## Screening of crystals that contain strontium for a prescribed elastic constant C33

Target: elastic constant C33 of 228.31 GPa, tolerance 8.00 GPa. Candidates: 11 crystals that contain strontium. Method: SevenNet-l3i5. Program: SevenNet. Calculations are made one candidate at a time.

For each candidate, the formation energy from earlier calculations is as follows.

```
candidate   structure  formation energy (eV/atom)
SrCaCu2O4      P4/mmm                      -1.749
Ba2SrNb3O9      P-3m1                      -2.762
Sr2NiCuP2       P-6m2                      -0.841
SrSbP          P4/nmm                      -0.713
Sr2HfTiO6        P4mm                      -3.248
BaSr2Ti3O9      P-3m1                      -3.119
SrHf2PbO6      P4/mmm                      -2.953
Sr3Zr2SnO9     P4/mmm                      -2.858
Ba2SrZr3O9     P4/mmm                      -3.218
Sr2NbRuO6      P4/mmm                      -2.325
SrCa2As2        P-3m1                      -1.169
```

In earlier results for crystals that contain strontium, crystals with a higher formation energy mostly had a lower elastic constant C33, and this is used to direct the search.

The search begins with SrHf2PbO6, which gives 326.79 GPa. Above target. Selecting a higher formation energy: SrCaCu2O4, formation energy -1.749 eV/atom, result 169.68 GPa. A straight line through the last two results puts the target at a formation energy of about -2.198 eV/atom. Of the remaining candidates, Sr2NbRuO6 (-2.325 eV/atom) comes nearest. It gives 272.57 GPa. The search ends here without a candidate. According to the rule that guided it and the values computed so far, the wanted crystal would have a formation energy from -2.325 eV/atom to -1.749 eV/atom, and none of the candidates not yet computed lies in that interval. Of the crystals computed, Sr2NbRuO6 came closest, at 272.57 GPa.